# Target shortest interatomic distance of Na2S (antifluorite) via control of uniaxial strain along z

This search determines the uniaxial strain along z that brings the shortest interatomic distance of Na2S (antifluorite) to 2.872 Å, within 0.002 Å. Calculations use PBE and are performed in the unnamed plane-wave code. Runs are available only at the following settings: -2, -1.5, -0.5, 0, +0.5, +1, +1.5, +2, +2.5 and +3 %.

At 0 %, the calculated value is 2.844 Å. Because stretching a crystal usually moves its atoms apart, and the value obtained so far is too low, the search moves to +1 %. This run gives 2.854 Å. A straight line through the last two runs reaches the target at about +2.80 %. The nearest available setting is +3 %, which gives 2.873 Å. This meets the target within the tolerance, which concludes the search.